Task: find the biaxial strain in the (001) plane at which the in-plane stress of Cr3Rh (Pm-3n) reaches 2.85 GPa, within 0.50 GPa. Calculations use r2SCAN+SOC in the unnamed code. We can run at -1, -0.5, +0.5 and +1 % and at no other setting.

We begin at -1 % and get -5.52 GPa.

The last result was too low. The next step follows because more stretching needs more tensile stress. It is -0.5 %, which gives -2.71 GPa.

A linear estimate puts the target near +0.49 %. The run at +0.5 %, the nearest available, gives 2.58 GPa.

Result accepted: +0.5 %, with 2.58 GPa. Total: three runs.

Run log, in chronological order:

| strain (%) | in-plane stress (GPa) |
|---|---|
| -1 | -5.52 |
| -0.5 | -2.71 |
| 0.5 | 2.58 |